We want the biaxial strain in the (100) plane at which the mean nearest-neighbour distance of Ir3RuO8 (Immm) reaches 1.9397 Å, within 0.0020 Å. PBEsol calculations in VASP answer this. We can run the calculation only at -3, -2, -1 and 0 %.

The search starts at 0 %, with a result of 1.9531 Å.

Physics points the way here: stretching a crystal usually moves its atoms apart. With the value too high, we pick −2 %. The result is 1.9284 Å.

The linear estimate from the last two runs is about −1.1 %. The nearest setting we can use is −1 %. The result is 1.9408 Å.

This lies within the tolerance of the target, so the search ends.